# Tuning the density of InCu6Bi (Pmm2) by changing the biaxial strain in the (001) plane

Suppose we need the density of InCu6Bi (Pmm2) to be 9.22 g/cm³, to within 0.01 g/cm³. At which biaxial strain in the (001) plane does that happen? Calculations with PBE in GPAW 26.7.0 can tell us. You cannot pick any value you like here. Runs are possible at 0, +1.2, +2.4 and +3.6 %, and at no other settings.

The first calculation, at 0 %, gives 9.41 g/cm³. So far the value is too high. Since stretching a crystal usually lowers its density, the next setting should lie on the side this points to, so we try +1.2 %. It gives 9.34 g/cm³. From the last two runs, a linear estimate puts the target at roughly +3.3 %. We take +3.6 %, the nearest available setting, and obtain 9.22 g/cm³. Since this lies within the tolerance, no further runs are needed.

To keep track of what we did, the next table gathers each run in the order it was made.

```json
[
  {"strain (%)": 0, "density (g/cm³)": 9.41},
  {"strain (%)": 1.2, "density (g/cm³)": 9.34},
  {"strain (%)": 3.6, "density (g/cm³)": 9.22}
]
```